This search looks for the biaxial strain in the (001) plane at which the maximum zone-centre phonon frequency without LO shift of HfSnO4 (Cmmm) equals 683.62 cm⁻¹, to within 2.00 cm⁻¹. All runs are done with PBE in the unnamed code. The search is limited to the settings 0, +1, +2 and +3 %, since runs are possible there and nowhere else.

The first run, at 0 %, gives 732.38 cm⁻¹.
The first run used a setting at one end of the range, and its result was too high. Only settings on one side of it remain. The next run uses +1 % and gives 715.24 cm⁻¹.
By a linear estimate from the last two runs, the target lies at about +2.8 %. The next run uses the nearest setting, +3 %, and gives 682.49 cm⁻¹.
This is within the tolerance, and the search ends after three runs.

The following table gives each run in sequence, from first to last.

\begin{tabular}{lr}
\hline
strain (\%) & max. phonon at Γ, no LO shift (cm⁻¹) \\
\hline
0 & 732.38 \\
1 & 715.24 \\
3 & 682.49 \\
\hline
\end{tabular}